The aim is to identify, among 11 point defects in crystals that contain nitrogen, a crystal whose substitution energy is 3.3 eV within 0.2 eV. Calculations with PBE in the unnamed code are performed on one candidate at a time. The changes in volume per atom of the candidates are known from previous calculations and are given below.

```
candidate  crystal structure                      defect  change in volume (%)
ScAlGa2N4              P-42m  Co-doped, cell of 32 atoms                  0.24
Si3N4                   P31c   S-doped, cell of 28 atoms                  3.38
CrMo7N8                   Cm   O-doped, cell of 32 atoms                  0.50
TaNb2N3                   Cm  Mo-doped, cell of 36 atoms                 -0.41
YInN2                   Imm2  Ti-doped, cell of 32 atoms                 -1.29
Nb2CN                   Imm2  Cl-doped, cell of 32 atoms                  2.60
Al3BN4                Cmc2_1  Ge-doped, cell of 64 atoms                  2.13
Si2GeN4                 Imma   S-doped, cell of 28 atoms                  5.25
Si3Ge3N8                 P-6   C-doped, cell of 42 atoms                  0.89
ZrNbN2                 P-6m2   S-doped, cell of 36 atoms                  2.74
YScInN3                 Imm2  Ti-doped, cell of 54 atoms                 -0.95
```

Among point defects in crystals that contain nitrogen, previous calculations indicate that a larger change in volume per atom generally accompanies a higher substitution energy. The search is directed accordingly. The initial candidate, C-doped Si3Ge3N8, gives a value of 2.9 eV. Since the value falls short of the target, the search turns to a crystal with a larger change in volume per atom, namely Ge-doped Al3BN4 (2.13 %). The result is 3.2 eV. This crystal is therefore the one sought, and the search concludes.